Al3AsP2 (Imm2): biaxial strain in the (001) plane required for a target mean nearest-neighbour distance

Calculations with PET-MAD-S 1.6 in UPET 0.3.1 serve to find the biaxial strain in the (001) plane at which the mean nearest-neighbour distance of Al3AsP2 (Imm2) equals 2.391 Å within 0.001 Å. No settings other than 0, +0.8, +1.6 and +2.4 % were accessible to the calculations.

At +2.4 %, the first run yields 2.404 Å.
It is known that stretching a crystal usually moves its atoms apart. As the current value is too high, the next run uses +1.6 % and gives 2.398 Å.
Drawn through the last two runs, a straight line meets the target at about +0.67 %. The next run is at +0.8 %, the nearest setting, and gives 2.391 Å.
This lies within the tolerance, and the search ends after three runs.